# Screening films that contain arsenic by surface energy

The target is a surface energy of 0.81 J/m² with a tolerance of 0.02 J/m², among 13 films that contain arsenic. Calculations use PET-OMat-S+D3(BJ) in UPET, one candidate at a time. Known mean nearest-neighbour distances from earlier calculations, one per candidate:

| candidate | crystal structure | film | mean nearest-neighbour distance (Å) |
|---|---|---|---|
| Al2SbAs(11-20) | R3m | 8.5 Å | 2.5017 |
| Al4As3P(010) | Cm | 9.9 Å | 2.3936 |
| GaAs(110) | zinc blende | 10.2 Å | 2.4538 |
| Nb2AsP(010) | Pc | 9.6 Å | 2.5105 |
| In2SbAs(11-20) | P3m1 | 8.9 Å | 2.6932 |
| MgSnAs2(110) | I-42d | 8.7 Å | 2.5925 |
| AlIn4As5(100) | I-4m2 | 8.5 Å | 2.5872 |
| In4SbAs3(11-20) | P3m1 | 8.9 Å | 2.6647 |
| KMgAs(100) | P4/nmm | 6.9 Å | 2.8573 |
| Al2InSb2As(010) | Cm | 4.4 Å | 2.5383 |
| Al4GaSb4As(010) | Cm | 8.7 Å | 2.5787 |
| GaInBiAs(11-20) | R3m | 8.9 Å | 2.5851 |
| GaIn2SbAs2(010) | Imm2 | 12.9 Å | 2.5715 |

Earlier results for films that contain arsenic show that those with a larger mean nearest-neighbour distance mostly have a lower surface energy. This guides the choice.

The search starts with Al2SbAs(11-20), which yields 0.77 J/m². This is too low, so the next candidate has a smaller mean nearest-neighbour distance: GaAs(110), at 2.4538 Å. It gives 0.80 J/m². This crystal is the one that was looked for, so the search ends after two runs.